The aim was to find the share of S replaced by Te at which the lattice parameter a of Cd2SeS (R3m) came to 4.42 Å, within 0.01 Å. The runs used PET-OMat-S in UPET. Only a fixed set of settings was available for the simulations: 0, 25, 50, 75 and 100 %.

Starting at 75 %, the calculation returned 4.48 Å.

Too high, and with only one point the direction was unknown. A second run at 100 % gave 4.54 Å.

A straight line through the last two runs reached the target at about 50 %. The nearest available setting was 50 %, which gave 4.42 Å.

With that, the target of 4.42 Å was met, and the search stopped.